In this example we had 11 films that contain sulfur and wanted to find one with an ionisation energy of 6.54 eV, within 0.06 eV. We calculated the ionisation energy with PBEsol in the unnamed code, one candidate at a time. The following table shows the mean nearest-neighbour distance for each candidate, taken from earlier calculations.

```
candidate	crystal structure	film	mean nearest-neighbour distance (Å)
KAuS(100)	Cmcm	9.4 Å	2.5857
Ag2S3(100)	Fdd2	9.0 Å	2.2308
InAgS2(010)	Pna2_1	16.3 Å	2.4574
Zn3Hg2SeS4(11-20)	R3m	4.0 Å	2.3103
Bi2Sb2Te5S(010)	Cm	4.3 Å	2.7058
InAg2BS4(100)	I-4	8.3 Å	2.1016
SnSeS(110)	–	8 Å, S at the surface	2.5573
ScInS2(11-20)	P6_3/mmc	3.7 Å	2.5634
Cd4As2S(11-20)	P3m1	8.9 Å	2.4980
Si5S2O8(10-10)	–	7 Å, S at the surface	1.7001
MgCdS2(11-20)	P3m1	8.1 Å	2.4173
```

Among films that contain sulfur, a larger mean nearest-neighbour distance had mostly gone together with a lower ionisation energy in earlier results. This pattern helped us decide which candidate to try. We started with InAgS2(010). Its ionisation energy was 5.72 eV. Too low. We moved to a crystal with a smaller mean nearest-neighbour distance and chose InAg2BS4(100), at 2.1016 Å. Its result was 5.58 eV. The calculation for InAg2BS4(100) moved away from the target. This went against the rule of thumb, so the mean nearest-neighbour distance did not tell the whole story. The search continued. We were below the target. Following the rule of thumb, we tried Si5S2O8(10-10), whose mean nearest-neighbour distance of 1.7001 Å is smaller. The result was 6.58 eV. That was close enough, and we had found the crystal we were after.